A target substitution energy among zinc-doped crystals that contain indium

Among 10 zinc-doped crystals that contain indium, which has a substitution energy of 0.814 eV? We accept a deviation of 0.100 eV. The substitution energy comes from SevenNet-0 calculations in SevenNet, one candidate at a time.

We already know the changes in volume per atom from earlier calculations. They are:

```
candidate   crystal structure                      defect  change in volume (%)
AlGa4In3P8                 Pm  Zn-doped, cell of 32 atoms                  0.05
InTe                rock salt  Zn-doped, cell of 32 atoms                 -1.87
ScAlIn2O6                  R3  Zn-doped, cell of 40 atoms                  2.02
Al2GaInO6                  R3  Zn-doped, cell of 40 atoms                  1.12
Ga3InAs4                P-43m  Zn-doped, cell of 32 atoms                  0.01
Ga2InAs2P                P3m1  Zn-doped, cell of 24 atoms                 -2.28
InAgAu3                  P3m1  Zn-doped, cell of 30 atoms                 -0.97
AlInS3                    R32  Zn-doped, cell of 30 atoms                  1.49
ScGa2InO6                  R3  Zn-doped, cell of 40 atoms                 -0.32
InAgS2                  I-42d  Zn-doped, cell of 32 atoms                 -0.66
```

In zinc-doped crystals that contain indium, a larger change in volume per atom tends to come with a higher substitution energy. Earlier results show this, and it steers the next pick. Zn-doped InAgS2 is tried first. Its substitution energy is -0.944 eV. This lies below the target. We move to a larger change in volume per atom and pick Zn-doped Al2GaInO6 (1.12 %). It gives 2.200 eV. A straight line through the last two results puts the target at a change in volume per atom of about 0.34 %. The closest remaining candidate is Zn-doped AlGa4In3P8, at 0.05 %. It gives 0.412 eV. After three runs, no crystal reached the target of 0.814 eV. The results and the search rule point to a change in volume per atom between 0.05 % and 1.12 %. None of the untried candidates falls there. The closest was Zn-doped AlGa4In3P8, with 0.412 eV.